Setting the mean nearest-neighbour distance of BaSr2Ti3O9 (P4/mmm) by biaxial strain in the (100) plane

For BaSr2Ti3O9 (P4/mmm), which biaxial strain in the (100) plane gives a mean nearest-neighbour distance of 2.1237 Å within 0.0008 Å? Calculations with PBEsol in VASP answer this. The run grid is fixed at 0, +1, +2 and +3 %. Points between these settings cannot be run.

Run 1 at 0 % gives 2.1139 Å.

It is known that stretching a crystal usually moves its atoms apart. The value is too low, so +1 % is the next setting. It gives 2.1222 Å.

The last step went the right way but not far enough. Next is +2 %, further on. It gives 2.1261 Å.

The search ends without a match. +1 % and +2 % are neighbours, and their results bracket 2.1237 Å. Both miss the tolerance. The closest is +1 % at 2.1222 Å. Linear interpolation puts the target near +1.4 %.